# Selecting from films with (110) faces for a required electron affinity

This section describes a search over 15 films with (110) faces. The target is an electron affinity of 1.067 eV, with a tolerance of 0.100 eV, and each electron affinity is computed with PBEsol in GPAW, one candidate at a time. The candidates and their band gap, as known from earlier calculations, are these:

```
candidate      crystal structure             film  band gap (eV)
TiO2(110)                   C2/m            7.1 Å          2.843
GaCuS2(110)                I-42d            5.6 Å          0.858
ZnSe(110)            zinc blende           13.9 Å          1.653
SnSe2(110)                 I-42d           10.2 Å          1.090
HfTiO4(110)               I4_1md            9.4 Å          2.962
Pb3TeSe2(110)               P2/m            3.8 Å          0.239
AlAgS2(110)                I-42d            8.0 Å          2.043
YVO4(110)               I4_1/amd           10.1 Å          2.733
Sb2AsS2(110)                C2/m           14.7 Å          0.232
InTe(110)                   C2/m            8.3 Å          0.404
RbH(110)               rock salt           10.5 Å          2.125
SnO2(110)               I4_1/amd            4.3 Å          1.321
SiGe2Sn(110)               I-42d  4.1 Å, H-capped          1.838
CsCl(110)              rock salt            4.9 Å          4.538
BAs(110)             zinc blende           10.1 Å          0.308
```

In films with (110) faces, as earlier results show, the electron affinity mostly decreases as the band gap becomes larger. This served as our guide in the search.

The search begins with HfTiO4(110). Its electron affinity is 4.636 eV. Since the value is too high, the next choice is CsCl(110), with a larger band gap of 4.538 eV. Its result is 1.163 eV. This is within the tolerance of the target value, so this crystal is the one we wanted and no further candidates need to be checked.